The strain along [100] under uniaxial stress at which Ag3Sn (Pmmn) has a volume per atom of 19.55 Å³ (tolerance 0.01 Å³) is determined from a series of PBE calculations with VASP. Calculations are available only at 0, +0.75, +1.5 and +2.25 %.

Run 1: 0 %, result 19.42 Å³. It is known that stretching a crystal usually gives it more volume. As the value so far is too low, the search continued with +0.75 %. The result was 19.47 Å³.

A straight line through the last two runs reaches the target at about +1.95 %. The nearest available setting is +2.25 %, which gives 19.57 Å³. The target is bracketed by the runs at +0.75 % and +2.25 %. A run at +1.5 %, in between, yields 19.51 Å³. No available setting reaches 19.55 Å³ within the tolerance. The two results that enclose it come from the neighbouring settings +1.5 % and +2.25 %. +2.25 % is the closer one, with 19.57 Å³. Linear interpolation places the target at about +2.00 %.